Identification of a crystal with a given minimum direct gap among crystals that contain bismuth

This entry searches 10 crystals that contain bismuth for a minimum direct gap of 2.24 eV, allowing a deviation of 0.10 eV. Each candidate is calculated separately with PBE0@PBE in GPAW. All structures used here were first relaxed with r2SCAN.

Each candidate is listed below with its mean atomic mass, a quantity already known:

```
candidate           mean atomic mass (u)
Tl2AgBiCl6 (Fm-3m)                  93.8
Sr2TaBiO6 (R-3)                     66.1
Ca6Bi3Br2Cl (P31m)                  88.6
Ge2Bi2Te3S2 (Cm)                   112.2
Ca2TaBiO6 (C2/m)                    56.6
Ca2TaBiO6 (Fm-3m)                   56.6
Cs2RbBiF6 (Fm-3m)                   67.4
NaSn2BiO6 (P4mm)                    56.5
Cs2NaBiCl6 (Fm-3m)                  71.0
AgBiI4 (Imma)                      137.4
```

For crystals that contain bismuth, previous results indicate that the minimum direct gap is mostly smaller where the mean atomic mass is higher. The choice of the next candidate is based on this trend. For Ca2TaBiO6 (C2/m), the first candidate, the calculation yields 4.44 eV. Since the value is too high, Ca6Bi3Br2Cl is calculated next, its mean atomic mass (88.6 u) being higher. The result is 2.25 eV. Since this result is within the tolerance, the crystal in question is the one looked for.